This entry searches for the biaxial strain in the (0001) plane at which In6As5N (P31m) has a volume per atom of 25.804 Å³, within 0.090 Å³. All runs use PBEsol in VASP. Runs are available only at -2.4, -1.2, 0, +1.2 and +2.4 %.

At 0 %, the first run gives 25.556 Å³. The value so far is too low. Since stretching a crystal usually gives it more volume, the next setting is +2.4 %. It gives 26.424 Å³. By a straight line through the last two results, the target lies near +0.7 %. So the next run is at +1.2 %. It gives 25.985 Å³. The search ends without a match. 0 % and +1.2 % are neighbours, and 25.804 Å³ falls between their results. Neither is close enough. Closest: +1.2 % at 25.985 Å³. Linear interpolation puts the target near +0.7 %.